### Matching a required minimum direct gap within crystals of space group Amm2

The search covers 13 crystals of space group Amm2. Minimum direct gap is calculated successively with PBE in VASP 6.6.1 until a value within 0.10 eV of 1.17 eV is found.

Table: volume per atom per candidate, from earlier calculations.

| candidate | volume per atom (Å³) |
|---|---|
| TaNbTl6O8 | 21.36 |
| NaLiCl2O8 | 13.71 |
| AlGa3As2P2 | 22.22 |
| BaZr2SnO6 | 15.10 |
| AlGa3As3P | 22.95 |
| Ba2Sr2RuMoO8 | 15.01 |
| MgCd2HgTe4 | 35.94 |
| Ca2ScTaO6 | 13.46 |
| PbTiO3 | 13.04 |
| CsPbCl3 | 36.74 |
| Ba2TiPbO6 | 15.13 |
| MgCd2HgSe4 | 29.30 |
| MgCd2HgS4 | 25.51 |

Earlier results for crystals of space group Amm2 show that those with a larger volume per atom mostly have a smaller minimum direct gap. This guides the choice of candidates.

For AlGa3As2P2, the first candidate, the calculation gives 1.03 eV. Below target. A candidate with a smaller volume per atom is taken: TaNbTl6O8, volume per atom = 21.36 Å³, giving 1.17 eV. This is the crystal being searched for, and the search ends.